Calculations with PBEsol0, run in VASP 6.6.1, can tell us at which biaxial strain in the (100) plane the minimum direct gap of Sc2TeS2 (Immm) comes to 2.77 eV, within a tolerance of 0.01 eV. The crystal structures used here had been relaxed beforehand with a different method, r2SCAN. It helps to keep in mind that the calculations cover just 0, +1.5, +3 and +4.5 %, and nothing beyond these settings.

A first calculation at 0 % yields 2.80 eV.

The first run already used a setting at one end of the available range, and its result came out too high. That leaves only settings on one side to try, so the next run uses +3 %. It gives 2.77 eV.

The target of 2.77 eV has now been reached closely enough, and the search finishes after two runs.